The question was at which share of S replaced by Se the band gap of ZnS (zinc blende) comes to 2.26 eV, within 0.05 eV. I answered it by calculations with B1WC in VASP. The calculations used crystal structures that had previously been relaxed with r2SCAN. Please keep in mind that the runs are restricted to 0, 25, 50, 75 and 100 %.

The calculation at 50 %, the first of the series, gave 2.58 eV. Since the value was too high and the direction was not yet known, I made a second run at 0 %, obtaining 3.18 eV. A linear estimate based on the last two runs gives about 77 %, so I took the nearest available setting, 75 %. It gave 2.41 eV. Drawing a straight line through the last two results, one arrives at about 90 %. The closest setting available is 100 %, and it gave 2.23 eV. As this is within the tolerance, no further runs were needed. The search took four runs in total.